This memo tracks a search: for SiSn3O8 (Pmmm), what biaxial strain in the (010) plane brings the band gap to 0.45 eV within 0.04 eV? Each run uses PBE in VASP 6.6.1. Keep in mind that the calculations can only be done at -2, -1, 0, +1 and +2 %.

Our first run is at 0 %. It comes out at 0.83 eV. Since the result is too high and a single run gives no direction, we add a run at -1 %, which gives 1.02 eV. A linear estimate from the last two points puts the target near +2.0 %, so we run the closest setting, +2 %, and get 0.45 eV. That result is within the tolerance, which wraps up the search after three runs.